The task is to find one of 10 films with (001) faces whose ionisation energy is 7.093 eV, within 0.100 eV. The ionisation energy is obtained from calculations with LDA in VASP, made for a single candidate at a time. Earlier calculations provide the band gap for every candidate, as collected below.

```
candidate     crystal structure                   film  band gap (eV)
TaNO(001)                P2_1/c                  5.1 Å          1.844
LiBeAs(001)              P4/nmm                 18.2 Å          1.023
SiO2(001)              P4_12_12                  6.9 Å          3.536
WPbO4(001)               I4_1/a                 11.6 Å          2.590
TiO2(001)              P4_2/mnm                  7.3 Å          1.535
Mg2SO(001)                    –  8 Å, S at the surface          0.405
ZrSO(001)                 P2_13                  8.5 Å          1.906
Mg4ZnO5(001)               Immm                  7.4 Å          1.662
MgSe(001)             rock salt                 10.9 Å          1.947
ZnSnO3(001)                C2/m                  5.8 Å          2.012
```

Earlier results for films with (001) faces show that those with a larger band gap mostly have a higher ionisation energy as well, and this guides the choice among the candidates.

The search starts with ZrSO(001), and the result is 5.009 eV. The value is below the target, and the next candidate is therefore WPbO4(001), whose band gap of 2.590 eV is larger. Its result is 7.120 eV. This meets the target 7.093 eV within the tolerance, and the search among the crystals concludes after two runs.